Finding a crystal with a chosen mean nearest-neighbour distance among crystals of four elements

We search 12 crystals of four elements for a mean nearest-neighbour distance of 2.769 Å, within 0.030 Å. Each candidate needs its own calculation. These use LDA in SIESTA. For all candidates, the mean atomic mass is known in advance. It is listed below.

| candidate | structure | mean atomic mass (u) |
|---|---|---|
| Hf2ZnGeO6 | R3 | 59.10 |
| Al3GaSb3As | Cm | 73.86 |
| Re2Te2SeS | P3m1 | 123.11 |
| SrSn2PbO6 | P4/mmm | 62.82 |
| Al5SbAs2P2 | R3m | 46.85 |
| Zr2SiGeO8 | P-4m2 | 34.26 |
| Ta3Nb3P2N4 | P1 | 78.30 |
| Zr2Hf2NbN5 | Cm | 70.24 |
| TaSbP2I2 | P-6m2 | 103.08 |
| Mg3CdTe3Se | Pmm2 | 80.89 |
| Ni2Ir5Si2Ge2 | P3m1 | 116.36 |
| TiWCN | P3m1 | 64.43 |

For crystals of four elements, earlier results link two properties. A higher mean atomic mass mostly comes with a larger mean nearest-neighbour distance. We pick candidates with this in mind.

Al3GaSb3As is calculated first. Its mean nearest-neighbour distance is 2.554 Å. This is too low. So we pick a crystal with a higher mean atomic mass: TaSbP2I2, with 103.08 u. It gives 2.765 Å. This is the crystal we were looking for. The search stops here.